Tuning the mean nearest-neighbour distance of NaNO2 (Imm2) by strain along [010] under uniaxial stress

To find the strain along [010] under uniaxial stress at which NaNO2 (Imm2) has a mean nearest-neighbour distance of 1.5647 Å within 0.0005 Å, runs at several settings are calculated with PET-OMAD-S in UPET. Calculations are available only at -1, 0, +1 and +2 %.

The first run, at 0 %, gives 1.5632 Å.

So far the value is too low. It is known that stretching a crystal usually moves its atoms apart, and this points to +2 % as the next setting. The calculation there gives 1.5686 Å.

A straight line through the last two runs reaches the target at about +0.6 %. The nearest available setting is +1 %, which gives 1.5655 Å.

The search ends without a match. Between 0 % and +1 %, two adjacent settings, the result crosses the target of 1.5647 Å, although neither comes within the tolerance. Of the two, +1 % comes closest with 1.5655 Å. Interpolating linearly gives a setting of about +0.7 %.